# Looking among crystals of space group R-3m that contain sulfur for a given formation energy

I look among 15 crystals of space group R-3m that contain sulfur for one with a formation energy of -1.701 eV/atom, to within 0.040 eV/atom. Each candidate is calculated in turn with r2SCAN in VASP.

I already have the mean atomic mass for each of them:

| candidate | mean atomic mass (u) |
|---|---|
| KInS2 | 54.5 |
| Pb8Te4SeS3 | 146.4 |
| Sn4TeS3 | 87.3 |
| Zn2SeS | 60.4 |
| AlAuS2 | 72.0 |
| NaInS2 | 50.5 |
| MgZnS2 | 38.5 |
| GeSb2S4 | 63.5 |
| Sc3S2 | 39.8 |
| Cd4TeS3 | 84.2 |
| LiInS2 | 46.5 |
| KPt2S3 | 87.6 |
| ZrTiS4 | 44.6 |
| Mg4SnSe3S2 | 51.7 |
| Zn4SnS5 | 54.1 |

Earlier results for crystals of space group R-3m that contain sulfur show that those with a higher mean atomic mass mostly have a higher formation energy. I use this to choose the next candidate.

The first crystal I calculate is Zn4SnS5, with a formation energy of -0.586 eV/atom.

That is above the target. I move to a lower mean atomic mass and take Sc3S2 (39.8 u), which gives -1.700 eV/atom.

This crystal meets the target of -1.701 eV/atom, and the search is over.